# Search over strain along [110] under uniaxial stress for a chosen volume per atom of Sr2AlSbO6 (Fm-3m)

Target: a volume per atom of 12.250 Å³ for Sr2AlSbO6 (Fm-3m), within 0.008 Å³. Calculations with PET-OMat-S in UPET 0.3.1 search over strain along [110] under uniaxial stress. Only the settings 0, +0.75, +1.5 and +2.25 % are available for runs.

The first run, at 0 %, gives 12.142 Å³.

The value so far is too low. Since stretching a crystal usually gives it more volume, the next run uses +1.5 %, which gives 12.245 Å³.

That is close enough to 12.250 Å³, within tolerance, so no further run is made.